Calculations with Tersoff in LAMMPS 22 Jul 2025 determine the strain along [0001] under uniaxial stress that brings the maximum zone-centre phonon frequency without LO shift of Si3C (R3m) to 886.1 cm⁻¹ within 0.8 cm⁻¹. Of all settings, only -3, -2, -1 and 0 % can be used for runs.

Starting at 0 %, the result is 881.1 cm⁻¹.

Since the first run, at an extreme setting, fell short, the remaining candidates all lie on one side. −1 % gives 886.6 cm⁻¹.

The search is complete after two runs, as this result lies within tolerance.